The aim is to find the biaxial strain in the (100) plane at which ZrTi3O8 (Cm) attains a mean nearest-neighbour distance of 1.8726 Å, to within 0.0010 Å. Calculations with PBE in GPAW provide the answer. We restrict the runs to -3, -2, -1 and 0 %, and no intermediate settings are computed.

Starting at 0 %, we find 1.8921 Å.

The current result is too high, and stretching a crystal usually moves its atoms apart. The next run therefore uses -1 % and yields 1.8855 Å.

From the last two runs, a linear estimate gives about -3.0 %. The nearest setting we can use is -3 %, which yields 1.8724 Å.

This is within the tolerance of the target value, so the search ends.